This section searches for the strain along [100] under uniaxial stress at which GaInAs2 (Cm) has a density of 5.231 g/cm³, within 0.005 g/cm³. The runs use MACE-MPA-0 in MACE 0.3.16. No values are stored for settings other than -2.4, -1.2, 0, +1.2 and +2.4 %.

The search opens with a run at 0 %, which gives 5.185 g/cm³. The value so far is too low. Since stretching a crystal usually lowers its density, the next run uses -1.2 %, which gives 5.209 g/cm³. By a linear estimate from the last two runs, the target lies at about -2.3 %. Running at -2.4 %, the nearest available setting, gives 5.232 g/cm³. Since this lies within the tolerance of the target, no further runs are needed.